For Al2PN (P3m1), the biaxial strain in the (0001) plane giving a volume per atom of 15.2 Å³ within 0.1 Å³ is located by calculations with r2SCAN in VASP. Calculations are available only at the following settings: -2, -1, 0, +1 and +2 %.

Run 1 is made at -2 % and gives 14.5 Å³. It is known that stretching a crystal usually gives it more volume. As the value was too low, the search moved to -1 %, and the result was 14.7 Å³. Not far enough yet, though in the right direction. At 0 %, further along, the result is 14.9 Å³.

The result approached the target without reaching it. The next run, at +2 %, continues in that direction and gives 15.4 Å³. The linear estimate from the last two runs is about +1.2 %. The run is made at +1 %, the nearest available setting, and gives 15.2 Å³. This meets the target within the tolerance. In total, five runs were needed.